### Screening crystals of space group Pm that contain sulfur by minimum direct gap

Which of 9 crystals of space group Pm that contain sulfur has a minimum direct gap of 0.589 eV, within 0.030 eV? To find out, I calculated the minimum direct gap with LDA (VWN) in FLEUR MaX-R8.1 for one candidate after another. I took the crystal structures as relaxed with rev-vdW-DF2 and did not relax them again.

Each candidate is listed below with its mean atomic mass, known in advance.

<table>
<tr><th>candidate</th><th>mean atomic mass (u)</th></tr>
<tr><td>Ge7SnSe6S2</td><td>72.82</td></tr>
<tr><td>HfPtSe2S2</td><td>99.27</td></tr>
<tr><td>Ge4Te2SeS</td><td>82.09</td></tr>
<tr><td>Ge4SeS3</td><td>58.21</td></tr>
<tr><td>Pb4TeSe2S</td><td>143.30</td></tr>
<tr><td>W2SeS3</td><td>90.47</td></tr>
<tr><td>Ge4Se3S</td><td>69.94</td></tr>
<tr><td>Ge4TeSeS2</td><td>70.15</td></tr>
<tr><td>Pb4TeSeS2</td><td>137.44</td></tr>
</table>

I chose candidates using a trend from earlier results for crystals of space group Pm that contain sulfur. Within this group, a higher mean atomic mass is mostly accompanied by a smaller minimum direct gap. The first candidate was W2SeS3. Its minimum direct gap came out as 1.507 eV. That is too high, so I moved to a crystal with a higher mean atomic mass: Pb4TeSe2S, at 143.30 u. It gave 0.244 eV. A straight line through the last two results puts the target at a mean atomic mass of about 128.87 u. Of the candidates left, Pb4TeSeS2 comes nearest with 137.44 u, and it gave 0.330 eV. The result was below the target, so the next run was HfPtSe2S2, with its lower mean atomic mass of 99.27 u. It gave 0.608 eV. The value is close enough to 0.589 eV, so this crystal is the one I wanted, found after four runs.